Using LDA in VASP 6.6.1, we search for the biaxial strain in the (001) plane at which the in-plane stress of CdF2 (fluorite) lies within 0.3 GPa of 1.6 GPa. We are restricted to the settings -1.6, -0.8, +0.8 and +1.6 %, and no other runs can be performed.

We begin at -1.6 % and obtain -3.5 GPa. At this stage the value is too low. It is known that more stretching needs more tensile stress, and so the setting -0.8 % should bring the value closer to the target. The run gives -1.7 GPa. Drawing a straight line through the last two results, we expect the target near +0.67 %. We therefore run at +0.8 %, the closest setting available, and obtain 1.7 GPa. The result is within the tolerance of the target, so we stop here, having made three runs.